**Searching over the biaxial strain in the (0001) plane to reach a target volume per atom for AlWN2 (P3m1)**

The task was to find the biaxial strain in the (0001) plane that brought the volume per atom of AlWN2 (P3m1) to 11.375 Å³, within 0.030 Å³. Each run was an AM05 calculation done in VASP 6.6.1. We restricted ourselves to -1.2, 0, +1.2 and +2.4 %, because no calculations could be carried out at any other setting.

Our first run was at 0 %. It gave 11.000 Å³.

At this point the value was too low. We knew that stretching a crystal usually gives it more volume, so we chose +1.2 % as the next setting, on the side that this pointed to. It gave 11.190 Å³.

We drew a straight line through the last two results. It crossed the target at about +2.4 %, so we ran the nearest available setting, +2.4 %, and got 11.375 Å³.

Since this was close enough to the target of 11.375 Å³, no further runs were needed.